Selection of a crystal by minimum direct gap from crystals that contain antimony

Which of 12 crystals that contain antimony has a minimum direct gap of 1.37 eV, within 0.08 eV, is determined with TASK in GPAW, the minimum direct gap being calculated for one candidate at a time. Prior to these calculations, the structures had been relaxed with PBEsol.

Known values of the mean atomic mass are given for all candidates in the following table.

| candidate | structure | mean atomic mass (u) |
|---|---|---|
| GaInSb2 | P-4m2 | 107.02 |
| B3Sb2As | Imm2 | 58.48 |
| Al3SbP2 | I-4m2 | 44.11 |
| KZnSb | P-6m2 | 75.41 |
| AlSb | zinc blende | 74.37 |
| ZrCoSb | half-Heusler | 90.64 |
| Ga4SbAsP2 | Cm | 67.19 |
| AlIn2Sb3 | P3m1 | 103.65 |
| Li3Sb | P6_3/mmc | 35.65 |
| GaAlSb2 | P-4m2 | 85.06 |
| InAlSb2 | P3m1 | 96.33 |
| GaSb | zinc blende | 95.74 |

The choice is guided by earlier results for crystals that contain antimony, in which those with a higher mean atomic mass mostly have a smaller minimum direct gap.

GaSb is calculated first and yields 0.89 eV.

The result falls short of the target, and a candidate with a lower mean atomic mass is therefore chosen, namely GaAlSb2 (85.06 u). It yields 1.39 eV.

The target value of 1.37 eV is reached with this crystal, after two runs in total.